At which share of Sr replaced by Ca does the electronic permittivity of SrSe (rock salt) come to 5.83, within 0.02? We answer this with PBEsol calculations in VASP. Calculations can be run at 0, 25, 75 and 100 % and at no other settings.

The first run, at 75 %, gives 5.74. The value is too low, but a single run cannot tell which way to move. At 100 % we get 5.84. The result meets the target of 5.83 within tolerance, and the search is complete. Interpolated between runs, exactly 5.83 corresponds to about 97.5 %.